The question here is which biaxial strain in the (001) plane sets the net spin moment per atom of FeNi2Ge (P4/mmm) to 0.881 μB, within 0.006 μB, and we answer it with r2SCAN calculations in the unnamed plane-wave code. Only the settings -2, -1, 0, +1 and +2 % are open to calculation.

At −1 %, the first run yields 0.792 μB. The value is too low. With only one run we cannot tell the direction, so we try +1 % as well and obtain 0.866 μB. Continuing in the same direction, we calculate at +2 % and get 0.897 μB. The target of 0.881 μB lies between the results for +1 % and +2 %, two neighbouring settings, but neither result falls within the tolerance. The closer of the two is +1 %, with 0.866 μB. A straight line between both results reaches the target at about +1.5 %.